## Finding the strain along [11-20] under uniaxial stress that gives ZrHfTiN3 (P3m1) a chosen volume per atom

Which strain along [11-20] under uniaxial stress gives ZrHfTiN3 (P3m1) a volume per atom of 10.964 Å³, to within 0.006 Å³? PBEsol runs in VASP settle this. Only the settings 0, +0.8, +1.6 and +2.4 % are available for runs.

Starting at 0 %, the result is 10.845 Å³. +0.8 % is chosen next, because the value is too low and stretching a crystal usually gives it more volume. It gives 10.885 Å³. By a straight line through the last two points, the target lies at about +2.38 %. +2.4 % is nearest and gives 10.968 Å³. That is within the tolerance. The search stops here, after three runs.